Calculations with PBE in VASP 6.6.1 were used to determine at which pressure the mean nearest-neighbour distance of TaPb2BiO6 (P4/mmm) came to 2.212 Å, within 0.004 Å. Only the settings 0, 3, 6 and 12 GPa were available for the runs.

The first run, at 0 GPa, gave 2.246 Å.
At this stage the result was too high. It is known that pressure usually brings the atoms closer together, so the search moved to 3 GPa. There the value was 2.233 Å.
A linear estimate from the last two runs put the target at about 7.8 GPa, so the next run was made at the nearest available setting, 6 GPa. It gave 2.221 Å.
Continuing in the same direction as the last step, a run at 12 GPa gave 2.200 Å.
No setting met the tolerance. The neighbouring settings 6 GPa and 12 GPa bracketed the target of 2.212 Å, and the nearer result came from 6 GPa, at 2.221 Å. Linear interpolation between them placed the target at about 8.6 GPa.